Mean nearest-neighbour distance of BaSrHf2O6 (P4/mmm) as a function of biaxial strain in the (001) plane

We asked at which biaxial strain in the (001) plane the mean nearest-neighbour distance of BaSrHf2O6 (P4/mmm) reaches 2.2090 Å, to within 0.0010 Å, and answered this with PET-OMAD-S calculations in UPET. Runs could be performed only at -1.5, -1, -0.5 and 0 %.

The search begins at 0 %, with a result of 2.2312 Å. Our value is too high. We know that stretching a crystal usually moves its atoms apart, so the next setting to try is -0.5 %, and it yields 2.2244 Å. The linear estimate based on the last two runs is about -1.63 %. At -1.5 %, the nearest setting available, the result is 2.2089 Å. That result lies within the tolerance, so the search stops after three runs.